Selection of a crystal by density from crystals of space group Amm2

Which of 15 crystals of space group Amm2 has a density of 16.74 g/cm³, within 0.30 g/cm³, is determined with LDA in SIESTA 5.4.2, the density being calculated for one candidate at a time. The table below gives the mean atomic mass, which is known beforehand for each candidate.

| candidate | mean atomic mass (u) |
|---|---|
| CaZn3O4 | 37.53 |
| NaTaS3 | 60.02 |
| Al4As3P | 45.46 |
| Zn4Te2SeS | 78.47 |
| Sn2SeS | 87.11 |
| Ni2Ru | 72.82 |
| Mg2Cd2TeSeS2 | 68.02 |
| NbSb2AsO10 | 40.81 |
| Ni2Pd3PtSi3 | 79.55 |
| Ni2Pd4Ge3 | 84.55 |
| Sr2Zr2Te3Se3 | 97.74 |
| CuAuPt4Sn2 | 159.78 |
| RbNbO3 | 45.27 |
| WMoSi2Ge2 | 80.20 |
| Ti3VW2N6 | 53.86 |

Earlier results for crystals of space group Amm2 indicate that a higher mean atomic mass mostly comes with a higher density, and the candidates are chosen with this in mind. CaZn3O4 is calculated first and yields 4.81 g/cm³. The result falls short of the target, and a candidate with a higher mean atomic mass is therefore chosen, namely CuAuPt4Sn2 (159.78 u). It yields 16.62 g/cm³. The crystal sought is thus found after two runs.